This search addresses the pressure at which BaSrTi2O6 (Fm-3m) attains a mean nearest-neighbour distance of 2.130 Å (tolerance 0.002 Å), using SevenNet at the SevenNet-l3i5 level. Runs could be performed at 0, 2.5, 5 and 7.5 GPa only.

The first run, at 2.5 GPa, gives 2.150 Å.

7.5 GPa was tried next, because the value so far was too high and pressure usually brings the atoms closer together. It gave 2.131 Å. The tolerance is therefore satisfied, and the search was completed after two runs.